Which biaxial strain in its plane gives HfVS4 (single layer) a work function of 5.87 eV, within 0.01 eV, is the question here, and calculations with PBE in VASP settle it. Only the settings 0, +1, +2 and +4 % enter the calculations, so the answer must come from among them.

At +4 %, the first calculation yields 6.06 eV. With the first run at the edge of the range and its value too high, every remaining candidate lies on one side. The search turns to +2 % and obtains 5.99 eV.

We continue in the same direction to +1 %, since the last step did not go far enough. It gives 5.93 eV. Drawing a straight line through the two latest results puts the target near 0.0 %. At 0 %, the closest setting on offer, the result is 5.87 eV. This is within the tolerance of the target value, so the search ends.